Crystals that contain hafnium selected by shear modulus

Which of 13 crystals that contain hafnium has a shear modulus of 91 GPa, to within 5 GPa? The shear modulus is obtained candidate by candidate from PET-OMat-S calculations in UPET 0.3.1. From earlier calculations, the candidates have the following values of formation energy.

| candidate | structure | formation energy (eV/atom) |
|---|---|---|
| Hf3Ti4TaSi8 | Pm | -0.74 |
| HfTi2Nb3C6 | C2/m | -0.74 |
| Zr2HfVN4 | Pmm2 | -1.58 |
| HfMo2 | cubic Laves | -0.16 |
| ZrHfNb4 | F-43m | 0.05 |
| HfTa3Si4 | Pm | -0.53 |
| HfPdGe | half-Heusler | -0.72 |
| HfRh3 | Cu3Au type | -0.75 |
| ZrHfAlPt | F-43m | -0.38 |
| ZrHfTi4V2Si8 | Cmmm | -0.43 |
| Zr5HfC2N4 | Pm | -1.57 |
| Zr7HfC8 | C2/m | -0.93 |
| Zr4HfTi2WN8 | I4/mmm | -1.54 |

For crystals that contain hafnium, previous results show a lower shear modulus in most cases where the formation energy is higher. This relation directs the search. For the first candidate, HfTi2Nb3C6, the calculation gives 173 GPa. A result above the target calls for a crystal with a higher formation energy. The next candidate, ZrHfNb4 (0.05 eV/atom), gives 20 GPa. Joining the two latest results by a straight line gives a formation energy of roughly -0.32 eV/atom for the target. Among those left, ZrHfAlPt (-0.38 eV/atom) is nearest, and its result is 5 GPa. With ZrHfAlPt, the result moves away from the target, which shows that the formation energy is not all that counts. The search is continued. A result below the target calls for a crystal with a lower formation energy. The next candidate, HfTa3Si4 (-0.53 eV/atom), gives 93 GPa. This crystal thus meets the target of 91 GPa within the tolerance and ends the search after four runs.